**Setting the density of LiO (P6_3/mmc) by pressure**

At which pressure does the density of LiO (P6_3/mmc) reach 2.54 g/cm³, within 0.01 g/cm³? r2SCAN+rVV10 calculations in VASP 6.6.1 answer this. Calculations are available only at 0, 1.5, 3, 4.5 and 6 GPa.

The first run, at 0 GPa, gives 2.43 g/cm³. So far the result is too low. Because pressure raises the density, the search moves to 3 GPa. The result there is 2.51 g/cm³. The linear estimate from the last two runs is about 4.1 GPa. The closest setting available is 4.5 GPa, which gives 2.54 g/cm³. The result lies close enough to 2.54 g/cm³, within the tolerance, and the search is complete.